**Which of the crystals that contain strontium had the wanted formation energy**

To find which of 12 crystals that contain strontium reached a formation energy of -0.794 eV/atom, within 0.090 eV/atom, candidates were calculated singly with PBE in CP2K. The table below shows the mean nearest-neighbour distance for every candidate, taken from earlier calculations.

```
candidate   structure  mean nearest-neighbour distance (Å)
SrZrHfPbO6        I-4                                 2.20
SrH2         fluorite                                 2.55
Sr3ZnPtO6        R-3c                                 2.19
BaSrCuTeO2       P4mm                                 2.51
Sr2HfPbO6      P4/mmm                                 2.25
BaSrPt10       P6/mmm                                 2.79
SrAlGe          P-6m2                                 2.83
SrHfTi2O6      P4/mmm                                 2.08
SrLi4P2          R-3m                                 2.61
Sr2CuO3          Immm                                 2.17
BaSrSO            R3m                                 2.85
SrSnO2            R3m                                 2.25
```

This rule held for crystals that contain strontium in earlier results: those with a larger mean nearest-neighbour distance mostly had a higher formation energy. It shaped the order of the search.

First came Sr2HfPbO6, and its formation energy turned out to be -2.480 eV/atom.

Since the value was below the target, SrAlGe was tried next, with a larger mean nearest-neighbour distance of 2.83 Å. The result was -0.455 eV/atom.

A linear estimate from the last two results pointed to a mean nearest-neighbour distance of roughly 2.73 Å. The closest candidate left was BaSrPt10 (2.79 Å), which gave -0.488 eV/atom.

That was too high, so the next candidate had a smaller mean nearest-neighbour distance: SrLi4P2, with 2.61 Å. It gave -0.856 eV/atom.

This was the crystal in question, since its value lay within the tolerance of the target.